Our goal is to find, among 16 films with (110) faces, a crystal with an electron affinity of 3.393 eV, to within 0.070 eV. The electron affinity is calculated with LDA in GPAW, one candidate at a time. These calculations use structures that were relaxed with a different method, PBEsol.

We start from what earlier calculations tell us about the band gap of each candidate:

| candidate | crystal structure | film | band gap (eV) |
|---|---|---|---|
| GaAgTe2(110) | I-42d | 11.1 Å | 1.15 |
| CuInS2(110) | I-42d | 3.9 Å | 1.42 |
| MgCdTe2(110) | I-42d | 6.9 Å | 1.90 |
| ZnS(110) | zinc blende | 11.4 Å | 2.29 |
| GaN(110) | – | 10 Å, Ga at the surface | 1.69 |
| InAlN2(110) | I-42d | 10.0 Å | 1.01 |
| Na2Li3I5(110) | – | 10 Å, Na at the surface | 3.06 |
| GaAlN2(110) | – | 10 Å, Al at the surface | 0.58 |
| MgSiAs2(110) | I-42d | 10.5 Å | 0.90 |
| InAs(110) | – | 11 Å, As at the surface | 0.54 |
| Ta2O5(110) | Cmmm | 11.1 Å | 2.33 |
| SiGe(110) | zinc blende | 3.9 Å, H-capped | 2.18 |
| Hf3Sn3Se2S10(110) | – | 8 Å, Se at the surface | 0.66 |
| BaSrTe2(110) | – | 10 Å, Sr at the surface | 1.54 |
| BaCaTe2(110) | – | 10 Å, Ca at the surface | 1.47 |
| Hg2SeS(110) | Pmc2_1 | 3.7 Å | 0.97 |

To choose the next candidate, we lean on earlier results for films with (110) faces, which show that those with a larger band gap mostly have a smaller electron affinity.

1. The first candidate is BaSrTe2(110), which gives 3.002 eV.
2. With the value below the target, GaAgTe2(110) is tried next for its smaller band gap of 1.15 eV. The result is 4.243 eV.
3. From the last two results, a straight line says we need a band gap of roughly 1.42 eV. Among the remaining crystals, CuInS2(110) is nearest with 1.42 eV. Its result is 4.059 eV.
4. The result exceeds the target. The next choice, BaCaTe2(110), has a larger band gap of 1.47 eV and gives 3.364 eV.

This is the one, so we stop the search here.